At what biaxial strain in the (0001) plane does In2SeS (P-6m2) arrive at a density of 4.892 g/cm³, give or take 0.009 g/cm³? The search below answers this with PET-MAD-S 1.6+D3(BJ) calculations in UPET 0.3.1. Runs are available at 0, +1, +2 and +3 % and at no other settings.

The first run, at 0 %, gives 5.076 g/cm³.

So far the result is too high. Physics offers a guide here: stretching a crystal usually lowers its density. Following that hint, the next run uses +2 % and yields 4.948 g/cm³.

Fitting a straight line to the last two points puts the target near +2.9 %. At +3 %, the nearest setting available, the result is 4.892 g/cm³.

This result is close enough to the target of 4.892 g/cm³, and the search stops.

Gathered in one place, the runs look like this, listed from first to last.

```
strain (%)  density (g/cm³)
0                     5.076
2                     4.948
3                     4.892
```